Finding a wanted volume per atom among crystals that contain zirconium

I sought, among 14 crystals that contain zirconium, a crystal with a volume per atom of 11.0 Å³ within 0.4 Å³. The volume per atom was computed with PET-OMat-S in UPET, one candidate at a time. The following table shows the mean atomic mass for each candidate, known in advance.

| candidate | structure | mean atomic mass (u) |
|---|---|---|
| CaSc2ZrO6 | P2_1/c | 31.7 |
| ZrHf2Cr2N5 | I4/mmm | 62.2 |
| LuZrHf2 | Pmm2 | 155.8 |
| ZrTi6CrC4 | P-6m2 | 39.9 |
| SrZrSe3 | P6_3/mmc | 83.2 |
| Zr3ZnN | Cmcm | 70.6 |
| ZrHfFe4 | P-6m2 | 82.2 |
| Zr2TiTaN2 | Amm2 | 73.2 |
| PbZrO3 | R3m | 69.3 |
| ZrHfPt4 | F-43m | 175.0 |
| ZrRuSi2 | Pmn2_1 | 62.1 |
| ZrHg3 | Cu3Au type | 173.2 |
| ZrMn6Al3As3 | P-6m2 | 55.9 |
| ZrCo2 | cubic Laves | 69.7 |

My choice is guided by earlier results for crystals that contain zirconium, in which those with a higher mean atomic mass mostly also show a larger volume per atom.

A first calculation, for ZrHg3, gives 22.1 Å³. As the value is too high, I went on to ZrHf2Cr2N5, whose mean atomic mass of 62.2 u is lower. The calculation gives 10.9 Å³. This crystal is the one sought, and two runs were enough to find it.